Calculations with rigid-ion Morse in LAMMPS are used to find the pressure that gives Ba2SiO4 (Pnma) a volume per atom of 16.140 Å³, with a tolerance of 0.060 Å³. Runs are available at 0, 1.5, 3 and 6 GPa and at no intermediate or further settings.

The run at 6 GPa is the first and gives 15.272 Å³. The result so far is too low. Since pressure lowers the volume per atom, the next run used 1.5 GPa, which gave 16.138 Å³. This is within the tolerance, so the search ends after two runs.